The task in this entry is to find the biaxial strain in the (001) plane at which the mean nearest-neighbour distance of LiAlAg2 (P4/mmm) comes to 2.753 Å, with a tolerance of 0.001 Å. I use PBE in VASP 6.6.1. For this question I am restricted to runs at 0, +0.5, +1 and +1.5 %.

Beginning with +1 %, I get 2.760 Å.

Because stretching a crystal usually moves its atoms apart, a value that is too high tells me which side to search. I choose +0.5 % and obtain 2.753 Å.

The result falls inside the tolerance, and I stop the search at this point.